The task is to find which of 11 crystals of space group R3m has a volume per atom of 29.392 Å³, within 0.600 Å³. The volume per atom is calculated with PBEsol in Quantum ESPRESSO 7.5, one candidate at a time.

For every candidate the mean atomic mass is already known, and the table below lists it.

| candidate | mean atomic mass (u) |
|---|---|
| Ga2SbN | 69 |
| Pb5Te2Se2S | 148 |
| ZnBeS2 | 35 |
| ScGe3B3 | 42 |
| Al2Cd4AgIr | 100 |
| CaMnSeS | 52 |
| Sc2GaIn2N5 | 46 |
| Ca2BrF3 | 36 |
| SnPbSeS | 109 |
| Y2AlGaN4 | 41 |
| Zn6CuO7 | 41 |

Earlier results for crystals of space group R3m show that those with a higher mean atomic mass mostly have a larger volume per atom. This guides the choice of the next candidate.

The first candidate is CaMnSeS, whose volume per atom comes out as 20.614 Å³. The value falls short, so we pick SnPbSeS, whose mean atomic mass is higher at 109 u. It yields 25.912 Å³. A linear estimate from the last two results places the target near a mean atomic mass of 146 u. The closest candidate left is Pb5Te2Se2S, with 148 u. It yields 29.633 Å³. With this, the crystal that matches the target of 29.392 Å³ has been found.